The band gap of crystals that contain selenium and a search for a chosen value

We are looking for a crystal among 9 crystals that contain selenium whose band gap is 2.17 eV to within 0.08 eV. The band gap is calculated for one candidate after another, using PBE0 in PySCF. Before these calculations, the structures had been relaxed with another method, PBE.

Here are the candidates with their mean atomic mass, which is known in advance.

```
candidate   structure  mean atomic mass (u)
Cd2SeS           P3m1                    84
Zn3CdSe4        P-43m                    78
TeSe5              C2                    87
TaCu3Se2S2       Cmm2                    74
HgSe         wurtzite                   140
ZnCdSe2         P-4m2                    84
Cd4Te3Se        P-43m                   114
ZnHgSeS           R3m                    94
Zn2SeS           P3m1                    60
```

Earlier results for crystals that contain selenium show that those with a higher mean atomic mass mostly have a smaller band gap. We used this to guide our choice of candidates. The calculation for Zn3CdSe4, the first candidate, gives 2.45 eV. That is too high. The next candidate should have a higher mean atomic mass, so we choose Cd2SeS, with 84 u, and obtain 2.10 eV. So this is the crystal that was sought, and the search ends at this point.